We search 13 crystals of space group I4/mmm for a density of 4.99 g/cm³, with a tolerance of 0.40 g/cm³, calculating one candidate at a time with AM05 in SIESTA 5.4.2.

The table below lists the mean atomic mass of each candidate, which is already known.

| candidate | mean atomic mass (u) |
|---|---|
| Li2GeN2 | 22.9 |
| Hf2Au | 184.7 |
| CaCo2Ge2 | 60.6 |
| Al2Mo | 50.0 |
| YSc4N5 | 33.9 |
| Hf2Cu | 140.2 |
| Al | 27.0 |
| Ba3Pb2O7 | 78.2 |
| Hf2Ag | 155.0 |
| CaCu2S2 | 46.3 |
| Zn3Sn | 78.7 |
| Zr2Nb2N3 | 58.6 |
| BaAl4 | 49.1 |

Among crystals of space group I4/mmm, a higher mean atomic mass has mostly gone with a higher density in earlier results. This helps us decide which candidate to try.

Our first candidate, Hf2Cu, gives 13.02 g/cm³. Since the value is too high, we try CaCu2S2, whose mean atomic mass is lower at 46.3 u. The result is 4.72 g/cm³. The target of 4.99 g/cm³ is met within the tolerance, so this is the crystal we wanted.